The task is to find, among 13 films that contain lithium, a crystal whose band gap is 1.49 eV to within 0.08 eV. Each candidate is calculated separately using VASP 6.6.1 with LDA. The table below gives the mean nearest-neighbour distance of each candidate, as known from earlier calculations.

| candidate | crystal structure | film | mean nearest-neighbour distance (Å) |
|---|---|---|---|
| Li3Zn5Ag2(001) | – | 7 Å, Ag at the surface | 2.566 |
| Li2AgSn(110) | Heusler | 8.9 Å | 2.785 |
| Li2TaSbN4(010) | C2/m | 6.1 Å | 1.990 |
| SrLiSb(010) | Pnma | 7.1 Å | 2.854 |
| LiZn(001) | – | 7 Å, Li at the surface | 2.551 |
| LiLuMg6(111) | – | 10 Å, Li at the surface | 3.053 |
| Li2ZrMoO6(11-20) | R-3 | 7.6 Å | 1.862 |
| LiBSe2(11-20) | P3m1 | 5.3 Å | 2.065 |
| LiHg3(0001) | P6_3/mmc | 9.4 Å | 2.940 |
| LiF(001) | rock salt | 9.8 Å | 1.943 |
| Li2TaNbN4(010) | C2/m | 6.1 Å | 1.948 |
| LiZnSb(11-20) | P6_3mc | 4.3 Å | 2.582 |
| LiSbSe2(010) | Cm | 8.4 Å | 2.569 |

To choose the next candidate, I relied on earlier results for films that contain lithium: in these, a larger mean nearest-neighbour distance mostly comes with a smaller band gap. First I calculated LiHg3(0001), and the band gap is 0.00 eV. The value is below the target. I therefore chose LiSbSe2(010), with its smaller mean nearest-neighbour distance of 2.569 Å, and got 0.16 eV. Since the result is too low, I moved to LiBSe2(11-20), whose mean nearest-neighbour distance is smaller at 2.065 Å. The result is 1.00 eV. The value is too low. So the next pick is LiF(001), whose mean nearest-neighbour distance is smaller, at 1.943 Å. It gives 7.15 eV. From a linear estimate over the last two runs, the mean nearest-neighbour distance should be about 2.055 Å. The closest remaining candidate is Li2TaSbN4(010) at 1.990 Å, which gives 0.00 eV. The value is too low. So the next pick is Li2TaNbN4(010), whose mean nearest-neighbour distance is smaller, at 1.948 Å. It gives 1.48 eV. This crystal meets the target of 1.49 eV, and I stopped the search here.